**Finding the biaxial strain in the (001) plane that gives Ba2LaTaO6 (C2/m) the band gap we want**

This example shows how to search for the biaxial strain in the (001) plane that brings the band gap of Ba2LaTaO6 (C2/m) to 4.92 eV, within 0.01 eV. Each run is an HSE06 calculation in VASP. Note for beginners: the structures were not relaxed with the same method. That step was done beforehand with r2SCAN. We are limited to a fixed set of settings here, namely -3, -2, -1 and 0 %, so no other values can be chosen.

We begin at 0 %, which gives 5.09 eV. Our first run sat at one end of the range of settings, and the value it gave was too high. The only way forward is towards the other end, so we try −2 % next and obtain 5.01 eV. The direction was right and the step too small, so we try −3 % next. It gives 4.92 eV. At −3 % the result is 4.92 eV, which meets the target of 4.92 eV. It took three runs.